We look for a density of 6.82 g/cm³, within 0.10 g/cm³, among 10 crystals that contain selenium. One crystal is calculated at a time. The method is r2SCAN, and the program is GPAW.

The table below gives the known mean atomic mass of every candidate.

```
candidate           mean atomic mass (u)
LuVSe4 (I4_1/amd)                     90
In2HgSe4 (I-4)                       107
Na4Se5S (Cm)                          52
Bi2Sb2Te4SeS (Cm)                    128
ZnCdSe2 (P3m1)                        84
Pt2SeO (P4/mmm)                      121
Zn3CdTe2SeS (P3m1)                    84
CdSe (NiAs type)                      96
Be3HgSe2S2 (Pmm2)                     56
VCu3SeS3 (R3m)                        52
```

For crystals that contain selenium, earlier data link mean atomic mass and density. A higher mean atomic mass mostly comes with a higher density. The search follows this link.

First, VCu3SeS3 is calculated. It gives 4.29 g/cm³. This lies below the target. Next is ZnCdSe2, whose mean atomic mass is higher, at 84 u. Its result is 5.44 g/cm³. The linear estimate for the mean atomic mass is about 122 u. Of the remaining crystals, Pt2SeO is closest, at 121 u. The value is 13.18 g/cm³. From a straight line through the last two results, the mean atomic mass should be about 91 u. LuVSe4, with 90 u, is the nearest one left. It gives 5.60 g/cm³. A straight line through the last two results puts the target at a mean atomic mass of about 95 u. Of the crystals left, CdSe comes nearest, with 96 u. It gives 6.84 g/cm³. This crystal reaches 6.82 g/cm³ within the tolerance. The search stops here.